# A search among films that contain lead for a given surface energy

To identify which of 9 films that contain lead has a surface energy of 0.591 J/m², within 0.030 J/m², candidates are calculated singly with PBE in GPAW. Earlier calculations give the following values of mean nearest-neighbour distance for the candidates.

<table>
<tr><th>candidate</th><th>crystal structure</th><th>film</th><th>mean nearest-neighbour distance (Å)</th></tr>
<tr><td>Na6PbO5(100)</td><td>I4mm</td><td>7.8 Å</td><td>2.21</td></tr>
<tr><td>Pb3Te2Se(11-20)</td><td>P-3m1</td><td>4.6 Å</td><td>2.95</td></tr>
<tr><td>SiGe2Pb(100)</td><td>Pmn2_1</td><td>8.4 Å</td><td>2.52</td></tr>
<tr><td>Pb3TeSe2(100)</td><td>Immm</td><td>12.8 Å</td><td>2.95</td></tr>
<tr><td>SnPbTe2(11-20)</td><td>R-3m</td><td>9.2 Å</td><td>3.01</td></tr>
<tr><td>Ge2SnPb(11-20)</td><td>P3m1</td><td>8.9 Å</td><td>2.70</td></tr>
<tr><td>Cs2PbCl6(111)</td><td>Fm-3m</td><td>12.5 Å</td><td>2.83</td></tr>
<tr><td>CaPbB4C4(100)</td><td>I422</td><td>10.8 Å</td><td>1.74</td></tr>
<tr><td>LiBe2GePb(100)</td><td>P4/nmm</td><td>7.9 Å</td><td>2.40</td></tr>
</table>

The choice of candidates follows a trend seen in earlier results for films that contain lead, where a larger mean nearest-neighbour distance mostly goes with a lower surface energy. The first candidate is SnPbTe2(11-20), with a calculated surface energy of 0.202 J/m². The result is too low. The next candidate, Ge2SnPb(11-20), has a smaller mean nearest-neighbour distance (2.70 Å) and gives 0.480 J/m². The linear estimate from the last two results is a mean nearest-neighbour distance of about 2.58 Å. SiGe2Pb(100), with 2.52 Å, is the nearest remaining candidate. Its result is 0.668 J/m². The search ends without a match. From the results so far and the rule that guided the search, the wanted crystal should have a mean nearest-neighbour distance between 2.52 Å and 2.70 Å, but none of the untried candidates lies in that interval. The closest result was that of SiGe2Pb(100), at 0.668 J/m².